### Share of Si replaced by Ge required for a chosen lattice parameter a in Si3Sn (P3m1)

At what share of Si replaced by Ge does the lattice parameter a of Si3Sn (P3m1) reach 4.1810 Å, within 0.0070 Å? We answer this with GFN1-xTB calculations in tblite. Only 0, 33.3, 66.7 and 100 % can be used as settings for the runs.

The first run, at 66.7 %, gives 4.1326 Å. The value lies below the target, so a second point at 0 % was calculated to fix the direction. It gives 4.0495 Å. Wrong direction: the other side, at 100 %, yields 4.1848 Å. Close enough to 4.1810 Å, so the search is complete.